Finding among crystals of two elements a crystal with a target elastic constant C44

Using optB88-vdW in VASP 6.6.1, we calculated the elastic constant C44 of one candidate at a time, looking among 10 crystals of two elements for a value of 40.98 GPa within 7.00 GPa.

Before the search, we gathered the volume per atom of each candidate from earlier calculations:

```
candidate   structure  volume per atom (Å³)
MgAg3      Cu3Au type                17.702
HfIr3      Cu3Au type                15.652
AlN             P-6m2                12.222
CS2            rutile                25.982
FeRh        CsCl type                13.500
LaBi        rock salt                36.586
ScAl        CsCl type                19.146
SiGe         wurtzite                21.850
MgAg        CsCl type                18.167
NbIr3      Cu3Au type                15.255
```

For crystals of two elements, earlier results indicated that a larger volume per atom mostly went with a lower elastic constant C44. We used this to choose among the candidates.

The first candidate was MgAg, whose elastic constant C44 came out as 48.56 GPa.

Since the last result was too high, a candidate with a larger volume per atom was taken. For SiGe (21.850 Å³), 44.39 GPa was obtained.

This crystal met the target within the tolerance, and the search ended after two runs.